The task is to find one of 9 crystals of four elements whose minimum direct gap is 1.69 eV, within 0.10 eV. The minimum direct gap is obtained from calculations with HSEsol in VASP, made for a single candidate at a time. Before these calculations were made, the structures had been relaxed with a different method, HSE06.

For guidance we have the mean atomic mass of each candidate, which is known in advance and given in the following table.

| candidate | mean atomic mass (u) |
|---|---|
| CuCSN (R3m) | 30.41 |
| Al4Sb2AsP (Cm) | 57.17 |
| Mg2Zn2HgSe5 (I-4m2) | 77.48 |
| GaInCu2S4 (I-42m) | 54.98 |
| Sr2NbAlO6 (Fm-3m) | 39.11 |
| Sr2TaAlO6 (Fm-3m) | 47.92 |
| Al4GaAsP4 (Cm) | 37.65 |
| AgAsSeS (R3m) | 73.46 |
| Mg2ZnCdO4 (P3m1) | 36.30 |

Earlier results for crystals of four elements show that those with a higher mean atomic mass mostly have a smaller minimum direct gap. This guides the choice among the candidates. The first candidate is Sr2TaAlO6, whose minimum direct gap comes out as 5.11 eV. As the last result is too high, we move to Mg2Zn2HgSe5, whose mean atomic mass is higher at 77.48 u, and obtain 1.76 eV. That agrees with 1.69 eV within the tolerance, so this crystal is the one we were looking for.